For ZnCd3Te4 (Amm2), the question is what share of Te replaced by Se gives a formation energy of -0.39 eV/atom, within 0.01 eV/atom. Runs at different settings were calculated in SIESTA 5.4.2 with AM05. It should be kept in mind that runs are possible only at 0, 25, 50, 75 and 100 %.

The search starts at 25 %, where the result is -0.34 eV/atom. This is higher than the target. To see which direction helps, a second run is made at 0 %, with a result of -0.28 eV/atom. The last two results suggest, using a straight line, that the target lies at about 46 %. The run at 50 %, the nearest available setting, gives -0.39 eV/atom. With this value inside the tolerance, the search is finished.